# Search for the biaxial strain in the (11-20) plane that yields a specified mean nearest-neighbour distance in CoCuSbP (P3m1)

Runs at different values of the biaxial strain in the (11-20) plane were performed with RPBE in the unnamed code in order to bring the mean nearest-neighbour distance of CoCuSbP (P3m1) to 2.3964 Å, within 0.0004 Å. The set of settings for which runs are possible is limited to -1, 0, +1 and +2 %.

At 0 %, a value of 2.3941 Å is obtained. It is known that stretching a crystal usually moves its atoms apart. With the value so far too low, +1 % was therefore calculated next, giving 2.3953 Å. The last two runs define a straight line that meets the target near +1.9 %. The closest setting that can be used is +2 %, which gives 2.3963 Å. The result therefore agrees with the target of 2.3964 Å within the tolerance, so no further runs were made. In total, three runs were required.